Take 8 crystals of space group I-42m. We look for a band gap of 4.4 eV, with a tolerance of 0.1 eV. We calculate one crystal after another with MS2 in GPAW. Before these calculations, the crystal structures had been relaxed. The method for that was HSE06.

One thing is known in advance: the mean atomic mass. This table gives it for each candidate.

\begin{tabular}{lr}
\hline
candidate & mean atomic mass (u) \\
\hline
Mg2GaAgSe4 & 68 \\
AlCd2AgTe4 & 109 \\
Ca2GaAgSe4 & 72 \\
Zr3SnO8 & 43 \\
AlCd2AgSe4 & 84 \\
ZrSn3O8 & 48 \\
TiCu2HgS4 & 63 \\
AlAgHg2Te4 & 131 \\
\hline
\end{tabular}

We can lean on earlier results for crystals of space group I-42m. In those, the band gap is mostly smaller where the mean atomic mass is higher. So we pick candidates with that in mind. Take Mg2GaAgSe4 first. It gives 1.9 eV. The value is below the target. Next comes a crystal with a lower mean atomic mass: Zr3SnO8, at 43 u. Its result is 4.3 eV. That result falls inside the tolerance. The search ends here with this crystal, after two runs.